# Finding the share of Al replaced by Ga that gives Al4SbAs3 (P-43m) a chosen formation energy

Our aim is a formation energy of −0.287 eV/atom for Al4SbAs3 (P-43m), within 0.004 eV/atom, by choosing the share of Al replaced by Ga. We find the right setting through MACE-MPA-0+D3(BJ) calculations done with MACE 0.3.16. The settings open to us are limited to 0, 25, 50, 75 and 100 %, so only these can be considered.

We start with 100 % and obtain −0.246 eV/atom. Too high at the first, end-of-range setting. That leaves settings on one side only. The next, 75 %, gives −0.266 eV/atom. By a linear estimate through the last two runs, the target lies near 49 %. The run at 50 %, the nearest available setting, gives −0.285 eV/atom. Since this falls within the tolerance, the search ends after three runs.

The table below lists all the runs described above, in the order in which they were carried out.

| share replaced (%) | formation energy (eV/atom) |
|---|---|
| 100 | −0.246 |
| 75 | −0.266 |
| 50 | −0.285 |